We want the share of Al replaced by In at which Sc2Al (P6_3/mmc) has a lattice parameter c of 6.178 Å, to within 0.002 Å. To find it we run r2SCAN in VASP 6.6.1 at several settings. Runs are possible only at 0, 8.33, 16.67 and 25 %.

The first run, at 16.67 %, gives 6.195 Å. Above target. To learn which way the value moves, we run at 25 % as well and obtain 6.205 Å. A linear estimate from the last two runs points to about 2.5 %. We run at the closest available setting, 0 %, and get 6.168 Å. From the last two runs, a straight line predicts the target at roughly 6.8 %. The nearest setting on offer is 8.33 %. It yields 6.179 Å. This is close enough to the target of 6.178 Å, and the search stops after four runs.